Goal: find among 13 crystals of space group R3m one with an effective electron mass of 0.305 mₑ within 0.010 mₑ. Candidates are calculated one after another using SCAN in VASP. Before these calculations, the geometries were relaxed with r2SCAN.

Table of minimum direct gaps, one per candidate, from earlier calculations:

```
candidate	minimum direct gap (eV)
GaIn4AsP4	0.37
Al4CdAs4Te	1.10
K4BeAsP	1.40
Zn3GaInO6	0.80
MgZn2CdO4	0.72
Al4Sb3As	0.73
K4CdAsP	1.12
AlIn4As3P2	0.45
Al4CdAs4Se	1.97
CdPbTeS	1.13
ScZn3InO6	1.42
K4MgAsP	0.88
Al4CdAs4S	1.98
```

For crystals of space group R3m, earlier results link minimum direct gap and effective electron mass. A larger minimum direct gap mostly means a larger effective electron mass. The next candidate is chosen on that basis.

Al4CdAs4Se is calculated first. It gives 0.340 mₑ.

The value is too high, so the search moves to a smaller minimum direct gap. ScZn3InO6 has 1.42 eV, and its result is 0.304 mₑ.

This is the crystal that was looked for. The search ends here.